# Which of the crystals with the wurtzite structure has the band gap we are after

Among 9 crystals with the wurtzite structure, I looked for one with a band gap of 3.188 eV, within 0.100 eV, calculating one at a time with LDA in CP2K 2026.2. All structures had been relaxed beforehand with PBEsol.

Here are the known values of the mean atomic mass for all the candidates.

```
candidate  mean atomic mass (u)
InSb                      118.3
AlAs                       51.0
MoN                        55.0
MgO                        20.2
GaAs                       72.3
BN                         12.4
GaSb                       95.7
InAs                       94.9
CdTe                      120.0
```

Earlier results for crystals with the wurtzite structure show that those with a higher mean atomic mass mostly have a smaller band gap, so I used that to guide the choice.

AlAs came first and gave 1.688 eV. To bring the value up, I chose MgO, with a lower mean atomic mass of 20.2 u, and it gave 3.133 eV. This one fits, and the search ended after two runs.